## Finding the share of Ag replaced by Hg that gives AgCl (rock salt) a target lattice parameter a

At which share of Ag replaced by Hg does the lattice parameter a of AgCl (rock salt) reach 5.61 Å, within 0.01 Å? We answer this with a series of PET-MAD-S 1.6+D3(BJ) calculations in UPET. Because the runs could be performed only at 0, 6.25, 12.5 and 25 %, the search for the wanted value is restricted to these settings.

A first calculation at 6.25 % gives 5.54 Å. The value is too low. Because one run cannot indicate the direction, a second one at 12.5 % is needed, and it gives 5.56 Å.

A linear estimate from the last two runs points to about 28.1 %, so we run at 25 %, the closest available setting, and obtain 5.61 Å. That is close enough to the target of 5.61 Å, and the search is complete after three runs.